## Screening crystals with the half-Heusler structure by band gap

Candidates: 12 crystals with the half-Heusler structure. Target band gap: 0.49 eV, within 0.05 eV. Method: LDA in FLEUR MaX-R8.1, one candidate at a time. These calculations start from structures relaxed with r2SCAN.

Below, each candidate appears with its known mean atomic mass.

```
candidate	mean atomic mass (u)
YNiSb	90
LiZnAs	49
LiZnN	29
VPtSi	91
MgCuSb	70
InAuPd	139
VCoSi	46
LiMgAs	35
InCuGe	84
AlCuRu	64
LiZnP	34
ZrCoBi	120
```

The choice is guided by earlier results for crystals with the half-Heusler structure. There, a higher mean atomic mass usually means a smaller band gap.

The opening candidate, YNiSb, yields 0.29 eV. The result is too low. Next is MgCuSb, with a lower mean atomic mass (70 u). It gives 0.00 eV. Against expectation, MgCuSb moved the result away from the target. The mean atomic mass does not explain everything. Being below the target, the result points to a lower mean atomic mass. For LiMgAs (mean atomic mass 35 u), the calculation gave 1.29 eV. By a linear estimate, the target lies near a mean atomic mass of 57 u. The next candidate is AlCuRu (64 u), the closest left. It gives 0.00 eV. Fitting a straight line to the last two points gives a mean atomic mass of about 53 u. LiZnAs, at 49 u, is the nearest match left. It yields 0.49 eV. This is the crystal sought. The search ends after five runs.